Which of the crystals of space group R-3m has the wanted isotopically pure lattice thermal conductivity at 300 K

The aim is to find, among 13 crystals of space group R-3m, one with an isotopically pure lattice thermal conductivity at 300 K of 9.3 W/(m K), within 1.0 W/(m K). Candidates are calculated one at a time with PBEsol in GPAW. The mean atomic mass of each candidate is already known and is listed below.

| candidate | mean atomic mass (u) |
|---|---|
| Li4SeS | 23 |
| LiScS2 | 29 |
| KBiS2 | 78 |
| NaInSe2 | 74 |
| B6P | 14 |
| NaCoO2 | 28 |
| TlBiS2 | 119 |
| CsYSe2 | 95 |
| NaInO2 | 42 |
| CsLaSe2 | 107 |
| RbLaS2 | 72 |
| Sr2PCl | 60 |
| RbLuS2 | 81 |

The choice is guided by earlier results for crystals of space group R-3m: those with a higher mean atomic mass mostly have a lower isotopically pure lattice thermal conductivity at 300 K. The first candidate is B6P, with an isotopically pure lattice thermal conductivity at 300 K of 224.9 W/(m K). Since the result is too high, TlBiS2 is chosen for its higher mean atomic mass (119 u). It gives 1.3 W/(m K). The last two results, joined by a straight line, suggest a mean atomic mass near 115 u. Next is CsLaSe2 (107 u), the closest remaining, with 1.9 W/(m K). Since the result is too low, CsYSe2 is chosen for its lower mean atomic mass (95 u). It gives 2.5 W/(m K). RbLuS2 follows, as its mean atomic mass of 81 u is lower and the last result was too low. The result is 4.6 W/(m K). A straight line through the last two results puts the target at a mean atomic mass of about 50 u. Of those left, NaInO2 comes nearest (42 u), and it gives 9.9 W/(m K). Here the result falls within the tolerance, identifying this crystal as the one looked for.